The question considered is which share of W replaced by Nb brings the formation energy of W2Te3S (single layer) to -0.596 eV/atom, with a tolerance of 0.020 eV/atom. It is answered by PBEsol calculations in GPAW 26.7.0. The search is restricted to the computed settings, namely 0, 25, 50, 75 and 100 %.

A first calculation at 75 % gives -0.522 eV/atom.

As the result exceeds the target and its dependence is not yet known, a further run is made at 100 %. It gives -0.602 eV/atom. With this result the target of -0.596 eV/atom is met within the tolerance, and the search ends.